The question here is which of 8 point defects in crystals that contain nitrogen has a substitution energy of 1.4 eV to within 0.2 eV. We calculate the substitution energy candidate by candidate with PET-OMat-S, using UPET 0.3.1. The change in volume per atom of each candidate is known from earlier calculations and is listed below.

```
candidate	crystal structure	defect	change in volume (%)
NbVN2	Pmm2	Cr-doped, cell of 32 atoms	-0.4
YSc2N3	P-3m1	Zr-doped, cell of 24 atoms	0.1
Al2PN	R3m	Ge-doped, cell of 28 atoms	0.1
ZrTi2N3	P-3m1	Fe-doped, cell of 24 atoms	0.0
Sc3ZrN4	Pm-3m	C-doped, cell of 32 atoms	0.6
Li2PNO2	Cmc2_1	Sn-doped, cell of 36 atoms	6.1
ZrTaNb2N4	P3m1	Sb-doped, cell of 32 atoms	2.1
ZrHfVN3	P3m1	Ti-doped, cell of 24 atoms	-1.9
```

In earlier results for point defects in crystals that contain nitrogen, candidates with a larger change in volume per atom mostly also had a higher substitution energy, so we let the change in volume per atom steer the search.

First in line is Fe-doped ZrTi2N3. Its substitution energy is 3.8 eV. This is too high, so we turn to a crystal with a smaller change in volume per atom: Ti-doped ZrHfVN3, whose change in volume per atom is −1.9 %. It gives 0.2 eV. Drawing a straight line through the last two points, we expect the target at a change in volume per atom of roughly −1.3 %. Cr-doped NbVN2, at −0.4 %, is the nearest of those remaining and gives 1.5 eV. We find 1.5 eV for Cr-doped NbVN2, which is within tolerance, so the search stops after three runs.